BeCl2 (Ibam) with the share of Cl replaced by Br varied to match a required volume per atom

Task: find the share of Cl replaced by Br that gave BeCl2 (Ibam) a volume per atom of 25.2 Å³, to within 0.2 Å³. The calculations were done with rev-vdW-DF2 in VASP 6.6.1. Runs could be carried out only at 0, 25, 50, 75 and 100 %, so the search was restricted to these settings.

Starting at 50 %, we found 24.1 Å³. Too low, but one run alone did not reveal which way to move. A run at 0 % followed and gave 21.6 Å³. Treating the last two results as lying on a straight line gave an estimate of about 72 %, so the next run was made at 75 %, yielding 25.1 Å³. This fell within the tolerance, so the search was complete after three runs.